For BaSnO3 (cubic perovskite), the question is which share of Ba replaced by Sr gives a lattice parameter a of 4.083 Å within 0.004 Å. Each run is a PBEsol calculation in VASP. Calculations are available only at 0, 25, 75 and 100 %.

A first calculation at 0 % yields 4.135 Å.

Because the first run, at the end of the range, gave too high a value, all remaining candidates lie on one side. The next is 75 %, with a result of 4.081 Å.

This satisfies the tolerance. No more settings are tried.